## Target minimum direct gap among crystals that contain lead

Among 12 crystals that contain lead, we look for one with a minimum direct gap of 2.3 eV within 0.1 eV. The minimum direct gap is calculated for one candidate at a time with TPSS in VASP 6.6.1. All crystal structures had previously been relaxed using PBEsol. The table gives the known mean atomic mass for every candidate.

| candidate | structure | mean atomic mass (u) |
|---|---|---|
| CaPbTe2 | R-3m | 125.62 |
| Ba2TiPbO6 | Amm2 | 62.57 |
| ScPb2SbO6 | Fm-3m | 67.71 |
| HfTiPb2O6 | Amm2 | 73.68 |
| YbPbSe2 | R-3m | 134.55 |
| Pb5Te2Se2S | Imm2 | 148.12 |
| HfTiPb2O6 | P4mm | 73.68 |
| PbZrO3 | P4mm | 69.28 |
| ZrPbSeO2 | P4/mmm | 81.88 |
| ZnPbSeS | P3m1 | 95.90 |
| TiSnPb2O6 | Amm2 | 67.70 |
| Ba3Ta4Pb3S16 | C2/m | 87.32 |

Among crystals that contain lead, a higher mean atomic mass mostly goes with a smaller minimum direct gap. This is known from earlier results. We use it to choose the next candidate.

The first candidate is Ba3Ta4Pb3S16, with a minimum direct gap of 2.0 eV. This result is too low, so the next candidate should have a lower mean atomic mass. It is HfTiPb2O6 (Amm2), with a mean atomic mass of 73.68 u, and gives 2.3 eV. This crystal meets the target within the tolerance. The search is complete.